Finding the pressure that gives Ni3PdSiGe (Pmma) a chosen mean nearest-neighbour distance

Here the mean nearest-neighbour distance of Ni3PdSiGe (Pmma) should come out at 2.3858 Å, within 0.0010 Å. The unknown is the pressure. We search for it with PET-OMat-S runs in UPET 0.3.1. Calculations can be run at 0, 1.5, 3, 4.5 and 6 GPa, and at no other setting.

We start at 6 GPa. The result is 2.3640 Å. The current value is too low. It is known that pressure usually brings the atoms closer together. This points towards 4.5 GPa, which gives 2.3691 Å. A linear estimate from the last two points puts the target near -0.4 GPa. We run at 0 GPa, the closest setting on offer, and get 2.3856 Å. That is close enough to 2.3858 Å. The search stops after three runs.